## Tuning the strain normal to the plane of BaCoSO (Cmcm) by biaxial strain in the (100) plane

The question is which biaxial strain in the (100) plane gives BaCoSO (Cmcm) a strain normal to the plane of 1.224 %, allowing a deviation of 0.100 %. I answer it with UPET 0.3.1, at the PET-OMat-S level. I can only run calculations at the following settings: -2, -1, +1 and +2 %.

At +2 % the result is −1.158 %. With the value too low at this point, I use the fact that a crystal that is stretched in a plane usually gets thinner across it. Accordingly I run −1 % next, which gives 0.562 %.

The linear estimate through the last two points is −2.2 %. Taking the nearest available setting, −2 %, I obtain 1.242 %. The result falls inside the tolerance, and I stop the search at this point.